Finding the share of Si replaced by Ge that gives Si2N2O (Cmc2_1) a chosen lattice parameter a

What share of Si replaced by Ge brings the lattice parameter a of Si2N2O (Cmc2_1) to 9.4414 Å? We accept anything within 0.0200 Å and find it with SevenNet-0 calculations in SevenNet. The settings we can run are 0, 25, 50, 75 and 100 %, and those are the only ones available to us.

A first run at 0 % gives 8.9443 Å. Since the first run sat at one end of the range and its value was already too low, there is only one direction left to go. So we move to 50 %, which gives 9.2042 Å. If we draw a straight line through the last two points, it hits the target near 96 %. So we run at 100 %, the closest available setting, and get 9.4408 Å. That is within the tolerance, and the search stops after three runs.